# Finding the thickness of a film with (001) faces that gives KF (rock salt) a chosen band gap

For KF (rock salt), the aim is a band gap of 5.640 eV, within 0.006 eV. The thickness of a film with (001) faces is varied, and each setting is calculated with PBEsol in FLEUR. No settings other than 5.3, 10.6, 15.9 and 21.2 Å can be run.

The first setting tried is 10.6 Å. It gives 5.602 eV. Since the value is too low and one run gives no trend, a further run follows at 5.3 Å. It gives 5.459 eV. The direction of the last step was wrong. The search turns to 15.9 Å, which yields 5.641 eV. The target of 5.640 eV is thus met within the tolerance. The search ends after three runs.